Finding a crystal with a set refractive index among crystals of three elements

To find which of 10 crystals of three elements reaches a refractive index of 2.176 within 0.020, we ran LDA calculations in VASP 6.6.1, one candidate at a time. Before these calculations, all structures had already been relaxed with r2SCAN.

Values of minimum direct gap for all candidates were available from earlier calculations:

| candidate | minimum direct gap (eV) |
|---|---|
| HfSiS4 (I4_1/amd) | 1.748 |
| BaPb3O4 (I4mm) | 2.163 |
| Sr2TiO4 (I4/mmm) | 2.080 |
| ZnGeO3 (R-3) | 2.655 |
| HfSnO4 (Pnc2) | 2.995 |
| CaGeO3 (R-3) | 4.348 |
| CaPbO3 (R-3) | 1.836 |
| HfSiO4 (I4_1/amd) | 5.665 |
| CaSnO3 (R-3) | 3.399 |
| CaTiO3 (R-3) | 3.611 |

We used a trend from earlier results for crystals of three elements: those with a larger minimum direct gap mostly have a lower refractive index.

1. For HfSiO4, the first candidate, the result was 1.992.
2. The result fell short of the target, so we went to CaTiO3, whose minimum direct gap of 3.611 eV is smaller. It gave 2.188.

So this was the crystal in question, found after two runs.